Calculations with SevenNet-0 in SevenNet were used to find the share of I replaced by Cl that brought the density of CuI (zinc blende) to 4.39 g/cm³, within 0.10 g/cm³. Runs were possible only at 0, 25, 50, 75 and 100 %.

Run 1 was made at 0 % and gave 5.70 g/cm³. The result of the first run, made at an end of the range of settings, was too high. That left only the settings on one side. 25 % was tried next and gave 5.38 g/cm³. Still short of the target after a step in the right direction, so the setting was moved on to 50 %. Result: 5.07 g/cm³. The change went toward the target but did not reach it. A run further on, at 75 %, gave 4.65 g/cm³. The last two results, joined by a straight line, put the target near 90 %. The next run was at 100 %, the closest available, and gave 4.15 g/cm³. No setting met the target of 4.39 g/cm³. The neighbouring settings 75 % and 100 % bracketed it, but neither result was within the tolerance. The closest was 100 %, with 4.15 g/cm³. A straight line between the two results reached the target at about 88 %.